For Si3Sn (R3m), the question is which share of Si replaced by Pb yields a mean nearest-neighbour distance of 2.64 Å, within 0.03 Å. The answer is sought through SevenNet-l3i5 calculations performed with SevenNet 0.13.0. The runs were restricted to 0, 16.7, 50 and 100 %, and no other settings can be evaluated.

The first run, at 16.7 %, gives 2.53 Å.

Being too low, the result calls for a second run to establish the direction. At 50 %, the value is 2.62 Å. The value is sufficiently close to the target of 2.64 Å, and the search is complete after two runs.